This search identifies, among 9 crystals of space group Fmmm, a crystal whose effective hole mass equals 1.67 mₑ within 0.05 mₑ, calculating one candidate at a time (PBEsol, GPAW).

Earlier calculations give the band gap of each candidate:

```
candidate,band gap (eV)
BaTeSe,0.3
GaTlSeS,0.3
Cs2Pb2Br3Cl3,1.4
Rb2K2AlGa3H16,0.3
YScAl2N4,0.7
Ca5Mg3C16,1.7
Ca3Mg5C16,1.7
ZrSi4GeSn2O16,2.2
Ba2ZrHf2TiPb2O12,2.8
```

Guided by earlier results, in which crystals of space group Fmmm with a larger band gap mostly show a larger effective hole mass, the search proceeds accordingly.

1. The first candidate, YScAl2N4, gives 0.43 mₑ.
2. This is too low, so a crystal with a larger band gap follows: ZrSi4GeSn2O16 (2.2 eV), giving 1.66 mₑ.

This crystal is the one sought, and the search ends.